## Density of K2HfF6 (C2/c) as a function of biaxial strain in the (001) plane

Sought here is the biaxial strain in the (001) plane at which K2HfF6 (C2/c) attains a density of 4.90 g/cm³, within 0.01 g/cm³, as calculated with PBEsol in SIESTA. Runs are restricted to -1, 0, +1 and +2 %, and no intermediate settings can be computed.

The search begins at +1 %, which gives 4.79 g/cm³.
It is known that stretching a crystal usually lowers its density. As the current value is too low, the next setting is -1 %, and it gives 4.90 g/cm³.
With this, the search is complete after two runs.